Target: an effective electron mass of 0.56 mₑ, within 0.02 mₑ. Candidates: 11 crystals of two elements. Each is calculated in turn with rVV10 in VASP 6.6.1. Below is the band gap for each candidate, as found in earlier calculations.

```
candidate  structure  band gap (eV)
PtS2       CdI2 type            0.3
HfS2       CdI2 type            1.0
SnO             Cmce            1.3
WTe2        P6_3/mmc            0.8
PbS        rock salt            0.5
BN          P6_3/mmc            3.6
WS2         P6_3/mmc            0.9
ThS3          P2_1/m            1.8
SnS             Pnma            1.0
H4C5          P2_1/c            2.9
WSe2        P6_3/mmc            0.9
```

The choice is guided by earlier results for crystals of two elements: where the band gap is larger, the effective electron mass is mostly larger as well.

The search starts with H4C5, which gives 3.50 mₑ.

The last result is too high. A smaller band gap points to PtS2 (0.3 eV), which gives 0.27 mₑ.

A straight line through the last two results puts the target at a band gap of about 0.5 eV. PbS comes nearest among those left, at 0.5 eV, and gives 0.15 mₑ.

Contrary to the guide, PbS moves the result away from the target. Other factors besides the band gap matter here. The search continues. Since the value is too low, WS2 is tried next for its larger band gap of 0.9 eV. It gives 0.56 mₑ.

That matches 0.56 mₑ within the tolerance. The search stops after four runs.